The question is: what pressure brings the density of SrTiO3 (cubic perovskite) to 5.16 g/cm³, to within 0.01 g/cm³? The calculations use PBEsol in VASP. The available settings are 0, 1.5, 3, 4.5 and 6 GPa. Values between them cannot be run.

We start at 3 GPa. The result is 5.23 g/cm³. The next run uses 0 GPa and gives 5.15 g/cm³. This choice follows from two facts: the value so far is too high, and pressure raises the density. This result is within the tolerance, and the search ends after two runs.